At which pressure does the density of RuGe (P2_13) come to 10.3 g/cm³ within 0.1 g/cm³? This was determined from a series of MACE-MPA-0 calculations performed with MACE. Runs are available at 0, 2, 4 and 8 GPa and at no other settings.

Starting at 0 GPa, we obtain 9.9 g/cm³.
Because pressure raises the density, a result that is too low points towards 4 GPa. The calculation at that setting gives 10.1 g/cm³.
A linear estimate based on the last two points places the target near 8.0 GPa. We therefore ran at 8 GPa, the closest setting available, and obtained 10.3 g/cm³.
With the target of 10.3 g/cm³ now matched within the tolerance, the search ends after three runs.